The question is at which pressure the volume per atom of ReB2 (P6_3/mmc) reaches 8.91 Å³, within 0.01 Å³, and r2SCAN calculations in VASP are used to find it. Only 0, 2, 4 and 8 GPa are available as settings for the runs.

A first calculation at 0 GPa comes out at 9.11 Å³. Because pressure lowers the volume per atom, a result that is too high points toward 4 GPa. Running that setting gives 9.01 Å³. A linear estimate from the last two results points to roughly 8.0 GPa. Running at 8 GPa, the nearest setting to that, gives 8.92 Å³. That meets the target within the tolerance, so we can stop here.